### Search of crystals of space group P1 that contain oxygen for a target bulk modulus

Objective: identify which of 16 crystals of space group P1 that contain oxygen has a bulk modulus of 35 GPa, within 6 GPa. The bulk modulus is calculated with SevenNet-l3i5 in SevenNet, one candidate at a time.

Candidate volumes per atom from earlier calculations are tabulated below.

```
candidate,volume per atom (Å³)
SiGeSnO6,15.2
ScInSiGeO7,12.6
Mg2Zn4CdSnO8,13.6
ScAl5WO12,9.8
ScGaSiGeO7,11.7
Al5GaWO12,9.5
Mg4SiGe2SnO12,11.4
ZrGe2S2O4,18.4
TaSbO5,14.1
Ti2TaVO8,11.2
Zr3HfO8,12.1
Na3LiB4O8,12.7
Mg4Si2GeSnO12,12.3
Li4Al3GaO8,10.6
ZrTiSi2N4O2,14.9
SiGe2CN4O2,11.5
```

Within crystals of space group P1 that contain oxygen, earlier results link a larger volume per atom to a lower bulk modulus in most cases. The selection relies on this. First run: TaSbO5, giving 175 GPa. The last value is too high. Moving to a larger volume per atom, the next candidate is ZrGe2S2O4, with 18.4 Å³. It gives 35 GPa. This crystal meets the target of 35 GPa within tolerance. The search ends after two runs.